Calculations with PBE in Quantum ESPRESSO were used to find which of 12 point defects in crystals that contain palladium has a defect formation energy of 1.394 eV, within 0.070 eV. We calculated one candidate at a time. Previous calculations give the maximum shift of a host atom of all candidates. They are summarised in the table that follows.

```
candidate   crystal structure                               defect  max. shift of a host atom (Å)
PdPtSi           half-Heusler         Pt vacancy, cell of 23 atoms                          0.058
MnPd                   P4/mmm         Mn vacancy, cell of 31 atoms                          0.021
NbPd2MoSi2             Pmn2_1  Si-on-Nb antisite, cell of 24 atoms                          0.161
CdPd5As                P4/mmm    Cd interstitial, cell of 29 atoms                          0.138
Pd                        fcc     H interstitial, cell of 28 atoms                          0.020
BaPdF4                 I4/mcm         Ba vacancy, cell of 23 atoms                          0.367
AuPd3              Cu3Au type         Au vacancy, cell of 31 atoms                          0.054
LaPd3Se4                Pm-3n  Pd-on-Se antisite, cell of 32 atoms                          0.108
NiPdGe                 P4/nmm         Pd vacancy, cell of 23 atoms                          0.091
Li4Ga2PdPt                R3m  Ga-on-Pt antisite, cell of 32 atoms                          0.075
SrPd2             cubic Laves     N interstitial, cell of 25 atoms                          0.314
Au2Pd                  I4/mmm         Pd vacancy, cell of 26 atoms                          0.066
```

In earlier results for point defects in crystals that contain palladium, crystals whose maximum shift of a host atom is larger mostly have a higher defect formation energy. We rely on this trend when selecting candidates. The Pd vacancy in Au2Pd was calculated first and gave a defect formation energy of 0.625 eV. The value was too low. The next candidate, the Pd-on-Se antisite in LaPd3Se4, has a larger maximum shift of a host atom of 0.108 Å, and it gave 2.006 eV. A linear estimate from the last two results places the target near a maximum shift of a host atom of 0.089 Å. The closest remaining candidate is the Pd vacancy in NiPdGe (0.091 Å), which gave 1.388 eV. It is therefore the crystal that was looked for. The search required three runs.